**Finding the pressure at which K2BaGeO4 (I-4) reaches a chosen volume per atom**

The aim here is to find the pressure at which the volume per atom of K2BaGeO4 (I-4) reaches 17.7 Å³, within 0.2 Å³. This is done with calculations using PET-OMat-S in UPET 0.3.1. It should be kept in mind that runs are possible only at 0, 3, 6 and 12 GPa.

The search starts at 0 GPa, where the result is 21.0 Å³. The current result is too high. From physics it is known that pressure lowers the volume per atom. Following this, the next run used 3 GPa and gave 18.9 Å³. A straight line through the last two runs reaches the target at about 4.7 GPa. The nearest setting available is 6 GPa, which gives 17.8 Å³. This result is close enough to the target of 17.7 Å³, and the search stops after three runs.